Here is how I searched 10 crystals that contain carbon for a density of 4.73 g/cm³, to within 0.10 g/cm³. Each candidate was calculated separately with PET-OMat-S+D3(BJ) in UPET.

Here are the candidates with their mean atomic mass, which I had beforehand:

```
candidate      structure  mean atomic mass (u)
CF4                 C2/c                 17.60
H2C9S2I2N2           P-1                 26.83
Si3SnC4            P-43m                 31.38
SnH9C3I           P2_1/m                 20.77
Si3GeC4             P3m1                 25.62
SiC          zinc blende                 20.05
SiH9C3Cl          P2_1/m                  7.76
SiGe7Sn2C10           C2                 44.70
GeSiC2            P6_3mc                 31.18
Na4SiCS6              C2                 27.03
```

For crystals that contain carbon, previous results suggest that a higher mean atomic mass tends to mean a higher density, and I picked candidates accordingly.

I began with Si3GeC4 and found a density of 3.99 g/cm³. That was too low. I tried GeSiC2 next, with a mean atomic mass of 31.18 u, which is higher, and found 4.67 g/cm³. That makes this the crystal I was after, matching 4.73 g/cm³ closely enough.